## Search over strain along [001] under uniaxial stress for a chosen band gap of Si5SnC6 (Cm)

For Si5SnC6 (Cm), the strain along [001] under uniaxial stress is varied until the band gap reaches 1.985 eV within 0.010 eV. All runs use PBE in VASP. Calculations can be performed at -0.75, 0, +0.75 and +1.5 % only.

At +1.5 %, the first run yields 1.873 eV. With the first run at an end of the range and its value too low, only one direction is left to explore. The workflow continues with +0.75 %: 1.915 eV. A straight line through the last two runs reaches the target at about -0.50 %. The nearest available setting is -0.75 %, which gives 2.007 eV. The target lies between the results at -0.75 % and +0.75 %, so the next run is at 0 %, between them. It gives 1.958 eV. Between -0.75 % and 0 % the result passes the target of 1.985 eV, but both values stay outside the tolerance and no further setting is available. The best result is 2.007 eV, at -0.75 %. A straight line through the two results reaches the target at about -0.41 %.